### Search among crystals that contain tin for a given mean nearest-neighbour distance

Among 16 crystals that contain tin, one with a mean nearest-neighbour distance of 2.0849 Å, within 0.0300 Å, is to be found. Candidates are calculated one at a time with r2SCAN+D3(BJ) in VASP. Each candidate's mean atomic mass is known from the start. The values are as follows.

```
candidate   structure  mean atomic mass (u)
HfPtSnS6           Cm                    76
SnTeS            P3m1                    93
ZrHfSnSe6        P3m1                    96
CdCuSnO3         P4mm                    57
ZnCd2SnO4          Pm                    59
ZrSn2S6          C2/m                    58
ZnGa2SnO6       P-6m2                    42
Zr2PtSnS8        C2/m                    63
TaPt2SnSe8       P2/m                   110
ZrSnSe2S2          Pm                    72
SiSn3Se4S4      P-3m1                    69
WSnS4           P-3m1                    72
SnS2        CdI2 type                    61
Sn2TeSe2S          Pm                    93
GeSnSe2S2        C2/m                    69
NbSnTe4          C2/m                   120
```

Previous results for crystals that contain tin indicate that a higher mean atomic mass mostly comes with a larger mean nearest-neighbour distance. Candidates were chosen with this in mind. The search starts with TaPt2SnSe8, for which a mean nearest-neighbour distance of 2.5572 Å is obtained. Too high. Next comes SiSn3Se4S4, whose mean atomic mass is lower (69 u). Result: 2.5742 Å. The rule of thumb fails for SiSn3Se4S4: its result lies further from the target. The mean atomic mass therefore does not decide alone. More candidates follow. Since the last value exceeds the target, a candidate with a lower mean atomic mass is chosen. ZnGa2SnO6 (42 u) gives 1.9681 Å. Below target, so the next candidate has a higher mean atomic mass: CdCuSnO3 at 57 u, giving 2.0911 Å. The target of 2.0849 Å is met by this crystal. The search is complete after four runs.